## Going through sheets that contain oxygen to match an energy above the bulk

Let's search 12 sheets that contain oxygen for one whose energy above the bulk comes to 0.36 J/m², within 0.02 J/m², calculating one candidate at a time with SevenNet-0+D3(BJ) in SevenNet.

Here is the mean nearest-neighbour distance for every candidate, taken from earlier calculations:

| candidate | form | mean nearest-neighbour distance (Å) |
|---|---|---|
| PtO2 | 2 layers | 2.051 |
| BiClO | 2 layers | 2.571 |
| CdI2O6 | single layer | 1.901 |
| TeO2 | single layer | 1.948 |
| HgSO4 | single layer | 1.613 |
| AsPO4 | 2 layers | 1.596 |
| LaYI2O2 | 2 layers | 2.649 |
| SbAsO4 | single layer | 1.770 |
| V2O5 | 2 layers | 1.720 |
| AlGaO3 | 3 layers | 1.842 |
| LaBiI2O2 | single layer | 2.726 |
| Sb2Te2O | 2 layers | 2.546 |

Earlier results for sheets that contain oxygen show that those with a larger mean nearest-neighbour distance mostly have a lower energy above the bulk, so we use that to choose.

1. The search opens with SbAsO4, with an energy above the bulk of 0.47 J/m².
2. The result exceeds the target, and the search turns to a larger mean nearest-neighbour distance. The choice is CdI2O6, at 1.901 Å, which yields 0.83 J/m².
3. That didn't go as expected. With CdI2O6 we landed further from the target, so clearly the mean nearest-neighbour distance isn't all that matters. A crystal with a larger mean nearest-neighbour distance was needed after this high value, and LaBiI2O2, at 2.726 Å, was calculated, giving 0.32 J/m².
4. Taking a straight line through the last two results, the target lands at a mean nearest-neighbour distance near 2.661 Å, so we try LaYI2O2, at 2.649 Å, and get 0.36 J/m².

This is the crystal that meets 0.36 J/m², and we stop.